### The strain along [1-100] under uniaxial stress that gives Al2InAs2P (P3m1) a chosen mean nearest-neighbour distance

The task is to find a strain along [1-100] under uniaxial stress for Al2InAs2P (P3m1). At that strain along [1-100] under uniaxial stress, the mean nearest-neighbour distance should be 2.4224 Å, within 0.0004 Å. Calculations with GFN1-xTB in tblite answer this. The settings at which a calculation may be performed are restricted to -2.25, -1.5, -0.75 and 0 %.

Start at 0 %. The result is 2.4253 Å. So far the result was too high. It is known that stretching a crystal usually moves its atoms apart. That pointed to -0.75 % as the next setting. The run gave 2.4226 Å. The target is 2.4224 Å, and this is within the tolerance. We stop here.